Finding the strain along [001] under uniaxial stress that gives Al2Ga2PN3 (Cm) a chosen volume per atom

Which strain along [001] under uniaxial stress gives Al2Ga2PN3 (Cm) a volume per atom of 13.11 Å³, within 0.01 Å³? We answer this with PBEsol calculations in Quantum ESPRESSO. Runs are available at -2, -1, 0, +1 and +2 % and at no other setting, so the answer must be one of these.

A first calculation at 0 % gives 12.97 Å³.

So far the result is too low. We know that stretching a crystal usually gives it more volume. This points us to +2 %, and the run there gives 13.11 Å³. This result meets the target within the tolerance, and the search ends.